**Band gap among crystals that contain fluorine**

We look for a band gap of 2.087 eV, within 0.300 eV, among 14 crystals that contain fluorine. Each candidate gets its own PBEsol calculation in FLEUR MaX-R8.1. Before these calculations, the structures had been relaxed with r2SCAN. Each candidate's mean atomic mass is already available. The table shows it:

```
candidate,mean atomic mass (u)
Ca2NF (P-3m1),28.29
SnSF2 (P4/mmm),47.19
K2NaAlF6 (Fm-3m),24.22
InH2F (P4/mmm),33.96
KMgF3 (cubic perovskite),24.08
La2HSeSF (P3m1),68.14
CaHgF4 (P4/nmm),52.78
NaPF6 (Fm-3m),20.99
ZrSF2 (P4/mmm),40.32
CsHgF3 (cubic perovskite),78.10
Cd4H5F3 (P-43m),42.64
Cs2GeF6 (Fm-3m),50.27
Ca3PbF8 (Pm-3m),39.95
TiSnF6 (Fm-3m),35.07
```

For crystals that contain fluorine, mean atomic mass and band gap mostly move in opposite directions in earlier results. A higher mean atomic mass thus points to a smaller band gap. This rule is limited to crystals that contain fluorine.

We start with KMgF3, which gives 7.162 eV. This is too high. The next candidate should have a higher mean atomic mass. Cs2GeF6, at 50.27 u, gives 6.379 eV. The result is above the target, so we pick a crystal with a higher mean atomic mass. This is CsHgF3, with 78.10 u. It yields 0.519 eV. A straight line through the last two results puts the target at a mean atomic mass of about 70.65 u. Of the remaining candidates, La2HSeSF comes nearest, at 68.14 u. It gives 1.776 eV. The result is below the target, so we pick a crystal with a lower mean atomic mass. This is CaHgF4, with 52.78 u. It yields 1.985 eV. This crystal is the one we were looking for. The search ends after five runs.